Which of the 12 palladium-doped crystals has a change in volume per atom within 0.080 % of 1.071 %? I calculated the candidates in turn with PBE, using the unnamed plane-wave code. The distance to the site's neighbours of each candidate is known from earlier calculations and is listed below.

```json
[
  {"candidate": "CoNiPt2Si4", "crystal structure": "Pm", "defect": "Pd-doped, cell of 32 atoms", "mean distance to neighbours (Å)": 2.622},
  {"candidate": "AlCu3Ag3Sn", "crystal structure": "Pm", "defect": "Pd-doped, cell of 32 atoms", "mean distance to neighbours (Å)": 2.861},
  {"candidate": "AlCu2Ag", "crystal structure": "Cmmm", "defect": "Pd-doped, cell of 32 atoms", "mean distance to neighbours (Å)": 2.757},
  {"candidate": "CoCuSi4", "crystal structure": "R-3m", "defect": "Pd-doped, cell of 24 atoms", "mean distance to neighbours (Å)": 2.472},
  {"candidate": "In2Au", "crystal structure": "antifluorite", "defect": "Pd-doped, cell of 24 atoms", "mean distance to neighbours (Å)": 2.819},
  {"candidate": "PtRu2", "crystal structure": "Immm", "defect": "Pd-doped, cell of 27 atoms", "mean distance to neighbours (Å)": 2.763},
  {"candidate": "Al3NiCu", "crystal structure": "P3m1", "defect": "Pd-doped, cell of 45 atoms", "mean distance to neighbours (Å)": 2.632},
  {"candidate": "Cu6PtAs", "crystal structure": "Fm-3m", "defect": "Pd-doped, cell of 32 atoms", "mean distance to neighbours (Å)": 2.649},
  {"candidate": "Al3CoNiPt", "crystal structure": "C2/m", "defect": "Pd-doped, cell of 24 atoms", "mean distance to neighbours (Å)": 2.749},
  {"candidate": "NiPtSi2", "crystal structure": "Pmc2_1", "defect": "Pd-doped, cell of 32 atoms", "mean distance to neighbours (Å)": 2.621},
  {"candidate": "Co4RuSi10", "crystal structure": "Immm", "defect": "Pd-doped, cell of 30 atoms", "mean distance to neighbours (Å)": 2.488},
  {"candidate": "LuInAu2", "crystal structure": "Heusler", "defect": "Pd-doped, cell of 32 atoms", "mean distance to neighbours (Å)": 2.968}
]
```

Earlier results for palladium-doped crystals show that those with a larger distance to the site's neighbours mostly have a smaller change in volume per atom, and this is used to guide the choice of candidates.

The first candidate is Pd-doped NiPtSi2, with a calculated change in volume per atom of 1.406 %.

The value is too high. Moving to a larger distance to the site's neighbours, the next candidate was Pd-doped Cu6PtAs, with 2.649 Å, and it gave −0.083 %.

The value is too low. Moving to a smaller distance to the site's neighbours, the next candidate was Pd-doped CoNiPt2Si4, with 2.622 Å, and it gave 1.287 %.

That is too high, so the next candidate should have a larger distance to the site's neighbours: Pd-doped Al3NiCu, at 2.632 Å. It gave 1.050 %.

This is the crystal in question, and the search ends after four runs.